How the biaxial strain in the (001) plane must be set to reach the wanted density in NaMnF4 (P2_1/c)

The density of NaMnF4 (P2_1/c) is to be brought to 3.121 g/cm³, within 0.008 g/cm³, by choosing the biaxial strain in the (001) plane. Each run is a PBE calculation in VASP 6.6.1. Calculations can only be run at the following settings: 0, +1, +2 and +3 %.

At +2 % the result is 3.066 g/cm³. The value so far is too low. Since stretching a crystal usually lowers its density, the next setting to try is +1 %, which gives 3.104 g/cm³.

Right direction, but not far enough. The next run, at 0 %, gives 3.142 g/cm³. The search ends without a match. Settings 0 % and +1 % sit next to each other and bracket 3.121 g/cm³, but both miss the tolerance. Of the two, +1 % comes closest with 3.104 g/cm³. Interpolating linearly gives an estimate of about +0.6 % for the target.